The density of CaGaAgSb2 (P3m1) should come to 6.00 g/cm³, within 0.01 g/cm³. The biaxial strain in the (0001) plane that achieves this is sought with PBEsol in GPAW. At -2, -1, 0, +1 and +2 % a run is possible, and at no other setting.

Starting at 0 % yields 5.88 g/cm³. So far the result is too low, and stretching a crystal usually lowers its density. That points to -2 %, which gives 6.01 g/cm³. This lies within the tolerance. Done in two runs.